Among 15 crystals of four elements, the search looks for a volume per atom of 9.84 Å³, allowing 0.60 Å³. Each candidate is calculated separately with SevenNet-0 in SevenNet 0.13.0. The mean atomic mass of every candidate is already known and is listed below.

| candidate | structure | mean atomic mass (u) |
|---|---|---|
| LiInPCl | P-6m2 | 47 |
| TaNbAl2Se8 | C2/m | 80 |
| Zn5Te2Se2S | R3m | 77 |
| Al2In3As4P | R3m | 73 |
| Y2AlNiO6 | R-3 | 36 |
| NaNbSO2 | P4/mmm | 36 |
| BaCaZr2O6 | Cmmm | 46 |
| Ba2TiRuO6 | Amm2 | 52 |
| LaNbSn2O6 | P4/mmm | 57 |
| TiTaNbN3 | Amm2 | 61 |
| Sr2CeWS6 | P4/mmm | 69 |
| InAgAuPd | P3m1 | 132 |
| MgZrAl2O6 | P4/mmm | 27 |
| NaLaZr2O6 | P4/mmm | 44 |
| SrSn2PbO6 | I-42m | 63 |

For crystals of four elements, earlier results link a higher mean atomic mass to a larger volume per atom in most cases. Candidates are chosen with this in mind.

The calculation for TaNbAl2Se8 comes first and yields 22.24 Å³. Above target, so the next candidate is Y2AlNiO6, with a lower mean atomic mass of 36 u. It gives 10.83 Å³. Since the value is above the target, the search moves to a lower mean atomic mass. MgZrAl2O6, at 27 u, yields 9.80 Å³. The crystal meets the criterion, so no further candidate is needed. Total: three runs.